## Finding the strain along [010] under uniaxial stress at which ReW3 (Immm) reaches a wanted uniaxial stress

Here I determine the strain along [010] under uniaxial stress at which ReW3 (Immm) reaches a uniaxial stress of -3.75 GPa, within 0.70 GPa, by calculation with r2SCAN in VASP 6.6.1. For the calculations, I am limited to -1.6, -0.8, +0.8 and +1.6 %.

A first run at +1.6 % yields 6.71 GPa.

So far the value is too high. From physics, more stretching needs more tensile stress. I therefore continue with +0.8 %, and the result is 3.42 GPa.

I draw a straight line through the last two results. It meets the target near -0.94 %, so I run at -0.8 %, the closest setting, and get -3.41 GPa.

This satisfies the tolerance, so no further run is needed.